The task is to find the share of Pb replaced by Sn that brings the mean nearest-neighbour distance of CdPb3Te3Se (Pmmm) to 3.041 Å, within 0.002 Å. Each run is a calculation with PBEsol in SIESTA 5.4.2. Runs are possible only at the settings 0, 16.7, 66.7, 83.3 and 100 %.

Start with a run at 83.3 %. This gives 3.035 Å. That is too low. A single point does not show the trend. A run at 66.7 % gives 3.040 Å. That is close enough to 3.041 Å. No further run is needed.